## Finding the strain along [1-100] under uniaxial stress that gives MgHgSe2 (P3m1) a chosen volume per atom

At what strain along [1-100] under uniaxial stress does the volume per atom of MgHgSe2 (P3m1) reach 28.698 Å³, within 0.010 Å³? Calculations with PW91 in GPAW 26.7.0 answer this. The choice of settings is fixed. Calculations can be done at -2.25, -1.5, -0.75 and 0 %, and at no other values.

The search begins at 0 %, with a result of 28.762 Å³. Our value is too high. Because stretching a crystal usually gives it more volume, the search moves toward −1.5 %. That run gives 28.628 Å³. By a straight line through the last two points, the target lies at about −0.72 %. The run at −0.75 %, the nearest setting, gives 28.696 Å³. The search ends at −0.75 %. Its value of 28.696 Å³ lies within the tolerance. Total: three runs.